## SnS2 (CdI2 type): finding the number of layers that gives the wanted ionisation energy

The question here is which number of layers brings the ionisation energy of SnS2 (CdI2 type) to 7.32 eV, within 0.01 eV. I ran HSE06 in VASP 6.6.1 to find it. Before these calculations I relaxed the structures with PBE+D3(BJ). The available runs cover 1, 2, 3 and 4 layers and nothing in between.

My first calculation is at 4 layers. It gives 7.19 eV.

My first run used a setting at one end of the available range, and the value came out too low. That left only the settings on one side. I ran 2 layers next, and it gave 7.32 eV. This lies close enough to the target of 7.32 eV, and I stopped after two runs.